The task is to find a strain along [010] under uniaxial stress for TiW3 (C2/m). At that strain along [010] under uniaxial stress, the volume per atom should be 16.13 Å³, within 0.01 Å³. Calculations with EAM in LAMMPS 22 Jul 2025 answer this. The settings at which a calculation may be performed are restricted to -2, -1, 0, +1 and +2 %.

The search begins at 0 %. There the value is 16.26 Å³. So far the result was too high. It is known that stretching a crystal usually gives it more volume. That pointed to -2 % as the next setting. The run gave 16.13 Å³. This result is within the tolerance. In total the search used two runs.